TiSiO4 (Cmmm): finding the biaxial strain in the (010) plane that gives the wanted volume per atom

At what biaxial strain in the (010) plane does the volume per atom of TiSiO4 (Cmmm) reach 9.65 Å³, within 0.03 Å³? We answer this with PET-OMat-S calculations in UPET 0.3.1. Pick from -1.6, -0.8, 0, +0.8 and +1.6 %. Those are the only settings we can run.

At 0 %, the first run gives 9.36 Å³.

The last value was too low. Since stretching a crystal usually gives it more volume, the right move is toward +1.6 %. The result there is 9.64 Å³. That is within the tolerance, so the search stops here.